At what biaxial strain in the (010) plane does the in-plane stress of WMo3Se8 (Pmm2) reach 2.6 GPa, to within 0.3 GPa? This is answered with a series of CHGNet 0.3.0+D3(BJ) calculations in the chgnet package. Runs are possible at -1.5, -0.75, +0.75 and +1.5 % and at no other setting.

A first calculation at -0.75 % returns -1.9 GPa. At this point the result is too low. It is known that more stretching needs more tensile stress, so the search moves to +0.75 %, obtaining 1.3 GPa. A linear estimate from the last two results puts the target at roughly +1.36 %, so the next run is at +1.5 %. It gives 2.6 GPa. As this falls within the tolerance, the search is complete after three runs.